Goal: among 16 films that contain aluminium, find one with an electron affinity of 4.46 eV, within 0.06 eV. Electron affinity is calculated one candidate at a time with HSE06 in VASP. The crystal structures used here had been relaxed with PBE. Earlier calculations supply band gap for all candidates, listed below.

| candidate | crystal structure | film | band gap (eV) |
|---|---|---|---|
| AlAs(110) | zinc blende | 10.1 Å | 1.5 |
| LiAlO2(11-20) | R-3m | 12.7 Å | 5.1 |
| AlGa2N3(11-20) | P3m1 | 4.8 Å | 2.4 |
| Al4SbAs3(11-20) | R3m | 10.4 Å | 1.2 |
| Al3AsP2(11-20) | P3m1 | 9.9 Å | 1.6 |
| YSc2AlN4(110) | – | 10 Å, Al at the surface | 1.5 |
| Al5SbAs3P(010) | Imm2 | 4.1 Å | 2.1 |
| Al2AsP(110) | – | 8 Å, As at the surface | 1.9 |
| Al2Ga2InAs5(010) | Cm | 4.1 Å | 2.4 |
| AlBN2(010) | – | 10 Å, Al at the surface | 3.2 |
| Sc2AlN3(10-10) | – | 8 Å, Sc at the surface | 1.6 |
| AlCuO2(11-20) | P6_3/mmc | 7.2 Å | 2.9 |
| AlIn2As3(11-20) | P3m1 | 8.5 Å | 1.7 |
| Al3As2P(11-20) | P3m1 | 8.0 Å | 1.9 |
| ScAlN2(10-10) | R-3m | 4.4 Å | 1.0 |
| Al3SbAsP(010) | Imm2 | 8.2 Å | 1.4 |

Among films that contain aluminium, earlier results link a larger band gap to a smaller electron affinity in most cases. The search uses this to pick the next candidate.

Starting point LiAlO2(11-20), result 1.94 eV. This lies below the target. A crystal with a smaller band gap is tried next: Al3AsP2(11-20), at 1.6 eV. The result is 4.43 eV. This crystal is the one the search was looking for.